**The minimum direct gap across crystals with the wurtzite structure and the crystal closest to a target**

The task: find, among 9 crystals with the wurtzite structure, a crystal whose minimum direct gap is 1.2 eV within 0.1 eV. We run PBE in CP2K 2026.2, one candidate at a time. The atoms sit where a prior PBEsol relaxation put them.

Here is the mean atomic mass of every candidate, which we know beforehand.

| candidate | mean atomic mass (u) |
|---|---|
| ZnS | 48.72 |
| GaN | 41.87 |
| CdS | 72.23 |
| LiBr | 43.42 |
| MgO | 20.15 |
| GaAs | 72.32 |
| ZnSe | 72.18 |
| CuCl | 49.50 |
| ZnO | 40.69 |

In earlier results for crystals with the wurtzite structure, the minimum direct gap was mostly smaller where the mean atomic mass was higher. This tells us which candidate to try next. For MgO, the first candidate, the minimum direct gap is 3.3 eV. Too high. We move to a higher mean atomic mass and take LiBr, with 43.42 u, which gives 4.9 eV. Against the rule of thumb, LiBr landed further from the target. The mean atomic mass clearly is not the whole story, so we keep going. Since that is too high, we choose CdS, with a higher mean atomic mass of 72.23 u, and obtain 1.2 eV. So this crystal is the one we were looking for.